For Mg2Sn (antifluorite), we seek the shear strain between [001] and [110] that yields a mean nearest-neighbour distance of 2.9355 Å to within 0.0020 Å, by means of optB88-vdW calculations in SIESTA. The settings considered here are limited to 0, +1.5, +3 and +4.5 %.

The search begins at 0 %, where the value is 2.9495 Å. With the extreme setting yielding an excessive value in the first run, the remaining candidates all lie on a single side. The subsequent calculation at +3 % returns 2.9215 Å. A straight line through the last two runs reaches the target at approximately +1.5 %. The nearest available setting, +1.5 %, gives 2.9345 Å. Agreement with 2.9355 Å is thus achieved within the tolerance, concluding the search after three runs.